The goal here is to find the share of O replaced by F at which SiO2 (rutile) has a distance to the site's neighbours of 2.302 Å, within 0.020 Å. We answer this with PBE, using VASP 6.6.1. Calculations are available at 0, 6.25, 12.5 and 25 % and at no other settings.

At 0 %, the first run gives a value of 1.796 Å.

The first run used a setting at one end of the range, and its value came out too low. Only settings on one side remain, so the next run uses 6.25 %. It gives 1.988 Å.

A linear estimate from the last two runs puts the target near 16.5 %. The nearest setting we can use is 12.5 %. It gives 2.033 Å.

Since the last step fell short of the target, we go on to 25 %. The result is 2.290 Å.

This meets the tolerance, and the search finishes.